For Zr2Nb4C3N3 (P3m1), the in-plane stress depends on the biaxial strain in the (10-10) plane. We look for the setting that gives 4.4 GPa, within 0.9 GPa, using SevenNet-0 in SevenNet. Runs can only be made at -2.4, -1.2, +1.2 and +2.4 %.

At −1.2 %, the starting point, the value comes out as −4.8 GPa. Here the result is too low. Since more stretching needs more tensile stress, we can tell where to look rather than guess. The next run uses +2.4 %, and it yields 9.0 GPa.

A linear estimate from the last two runs puts the target at about +1.2 %. The closest setting we can use is +1.2 %, and it gives 4.6 GPa. That value is near enough to the target, so we stop after three runs.